Among 14 crystals that contain lutetium, we look for one with a maximum zone-centre phonon frequency without LO shift of 473.2 cm⁻¹, within 30.0 cm⁻¹. We calculate candidates one by one with PET-OMAD-S in UPET.

We already know the mean nearest-neighbour distance of each candidate from previous calculations. The values are as follows.

| candidate | structure | mean nearest-neighbour distance (Å) |
|---|---|---|
| LuRh3B | Pm-3m | 2.23 |
| LuGaSn | Imma | 2.85 |
| LuC2 | I4/mmm | 1.66 |
| LuTlS2 | R-3m | 2.80 |
| Rb3Lu2P3 | R-3m | 2.91 |
| Cs3LuBr3Cl3 | R3m | 2.88 |
| LuYGaN3 | Imm2 | 2.22 |
| LuBSe3 | R-3c | 2.11 |
| LuScIn2N4 | P2/m | 2.29 |
| Lu3ZrN4 | Pm-3m | 2.31 |
| LuTaO4 | I4_1/amd | 1.91 |
| LuYBiAs | R3m | 2.91 |
| LuZnAlC2 | P-4m2 | 2.18 |
| LuBi2IO4 | P4/mmm | 2.41 |

The choice follows a trend seen in earlier results for crystals that contain lutetium. Those with a larger mean nearest-neighbour distance mostly have a lower maximum zone-centre phonon frequency without LO shift.

First we calculate Rb3Lu2P3, which gives a maximum zone-centre phonon frequency without LO shift of 371.1 cm⁻¹. That is too low, so we turn to a crystal with a smaller mean nearest-neighbour distance: LuTlS2, with 2.80 Å. It gives 232.9 cm⁻¹. The result for LuTlS2 moves away from the target, against the rule of thumb, so the mean nearest-neighbour distance does not decide everything. We need a higher value, so we choose LuBi2IO4, with a smaller mean nearest-neighbour distance of 2.41 Å. Its result is 490.0 cm⁻¹. This crystal meets the requirement, and we end the search.